Sought is the share of W replaced by Mo that brings the effective hole mass of W2TeSe3 (single layer) to 0.48 mₑ, to within 0.01 mₑ, as calculated with PBE in GPAW with local orbitals. The crystal structures were relaxed beforehand with another method, r2SCAN. Runs can be done only at 0, 25, 50, 75 and 100 %.

To begin, 0 % is tried, giving 0.44 mₑ. Result of the first run: too low, at an extreme setting. That leaves the settings on one side only. Next: 25 %, which gives 0.49 mₑ. Since this lies within the tolerance of the target value, no further runs are needed.